Identifying a crystal with a given mean nearest-neighbour distance among crystals that contain oxygen

Using PBEsol in CP2K 2026.2, we calculate the mean nearest-neighbour distance of 9 crystals that contain oxygen one by one until a value of 2.07 Å, within 0.01 Å, is found.

For all candidates, the mean atomic mass is known in advance, as given in the following table.

| candidate | structure | mean atomic mass (u) |
|---|---|---|
| NaLiNb2O6 | R3 | 31.2 |
| BaCaTi2O6 | P4mm | 36.9 |
| Li2AlGaO4 | C2/m | 21.8 |
| Sr2NbBiO6 | I4/m | 57.3 |
| BaSrZrTiO6 | F-43m | 46.0 |
| HfSiGeO6 | P2 | 41.7 |
| KLiNb2O6 | R32 | 32.8 |
| SrGe2PbO6 | P4/mmm | 53.6 |
| Sr2NbSnO6 | P4/mmm | 48.3 |

Among crystals that contain oxygen, a higher mean atomic mass has mostly gone together with a larger mean nearest-neighbour distance in earlier results, and the choice of candidates is guided by this.

A first calculation for NaLiNb2O6 yields 1.97 Å. The value falls short of the target, so we turn to a higher mean atomic mass and calculate BaCaTi2O6 (36.9 u), which yields 2.07 Å. The search thus ends with this crystal, which meets the target within the tolerance.